Searching crystals of space group R3m for a target minimum optical phonon frequency

Which of 8 crystals of space group R3m has a minimum optical phonon frequency of 54.31 cm⁻¹, within 3.00 cm⁻¹? The minimum optical phonon frequency is calculated for one candidate at a time. The calculations use LDA in CP2K. Each candidate's volume per atom comes from an earlier calculation. The table gathers these values.

| candidate | volume per atom (Å³) |
|---|---|
| AlInAs2 | 24.9 |
| GaSbTe2Se | 26.7 |
| Si3C | 14.1 |
| ScZnInO4 | 12.3 |
| GaCuAsCl | 17.2 |
| CaZnSeS | 25.5 |
| B5As2P3 | 12.1 |
| SnPbSeS | 25.0 |

Earlier results for crystals of space group R3m show a trend. Those with a larger volume per atom mostly have a lower minimum optical phonon frequency. This guides the choice.

Start with GaSbTe2Se. The calculation gives 34.58 cm⁻¹.

The value is too low. The next crystal, SnPbSeS, has a smaller volume per atom: 25.0 Å³. It gives 23.06 cm⁻¹.

SnPbSeS shows the limits of the guide. Its result is further from the target. The volume per atom does not explain everything. The search goes on. To raise the value, the next candidate is GaCuAsCl, with a smaller volume per atom of 17.2 Å³. It gives 65.35 cm⁻¹.

Too high. The next candidate needs a larger volume per atom. That is AlInAs2, at 24.9 Å³. Its result is 54.60 cm⁻¹.

That is close enough to 54.31 cm⁻¹. So this crystal is the answer. It took four runs.